### Searching crystals of space group P3m1 that contain copper for a target density

Which of 10 crystals of space group P3m1 that contain copper has a density of 6.007 g/cm³, within 0.100 g/cm³? We answer this one candidate at a time. Each calculation uses EAM in LAMMPS 22 Jul 2025. The following table shows the mean atomic mass for each candidate. These values are known in advance.

```
candidate   mean atomic mass (u)
CoCu5Ag2                   74.05
Co7Cu2Ag3                  71.94
TiAlCu                     46.13
CoNiCu2                    61.18
CoNiCu3Pt                  83.89
Co2Ni2CuPd                 67.54
Fe2NiCu                    58.48
Co3Ni4Cu                   59.39
AlCuAg2                    76.57
TiCu                       55.71
```

The choice rests on earlier results for crystals of space group P3m1 that contain copper. There, a higher mean atomic mass mostly comes with a higher density.

We start with Co2Ni2CuPd. The result is 9.377 g/cm³.

The result lies above the target. So we move to a lower mean atomic mass. TiAlCu, with 46.13 u, gives 4.869 g/cm³.

The linear estimate from the last two results is a mean atomic mass of about 51.53 u. The closest remaining candidate is TiCu, with 55.71 u. Its result is 6.059 g/cm³.

This crystal is the one we were looking for. The search ends.